This entry searches 15 crystals of space group Im-3m for an effective electron mass of 0.54 mₑ, allowing a deviation of 0.04 mₑ. Each candidate is calculated separately with r2SCAN in VASP. Listed below is the band gap of each candidate, as found in earlier calculations.

| candidate | band gap (eV) |
|---|---|
| Y3BiCl12 | 4.3 |
| Cs4GePb3Br12 | 1.7 |
| Cs3KAu4 | 0.6 |
| CsRb3Au4 | 0.6 |
| YAl3F12 | 8.0 |
| Cs4SnPb3Br12 | 1.6 |
| CsRb3Pb4Br12 | 2.0 |
| Cs4Cd3PbBr12 | 2.4 |
| Y3AlF12 | 7.4 |
| K4MgNi3F12 | 2.4 |
| Cs3RbPb4Br12 | 2.0 |
| LaSc3Al4O12 | 2.1 |
| La3Al4BiO12 | 4.3 |
| YBi3Cl12 | 2.5 |
| Cs4CaPb3Br12 | 2.8 |

The choice follows a trend seen in earlier results for crystals of space group Im-3m, in which a larger band gap mostly goes with a larger effective electron mass.

Y3AlF12 is calculated first and gives 0.63 mₑ. A smaller band gap is called for, as the last value was too high. For Y3BiCl12, with a band gap of 4.3 eV, the calculation gives 0.52 mₑ. This crystal is the one sought, and the search concludes after two runs.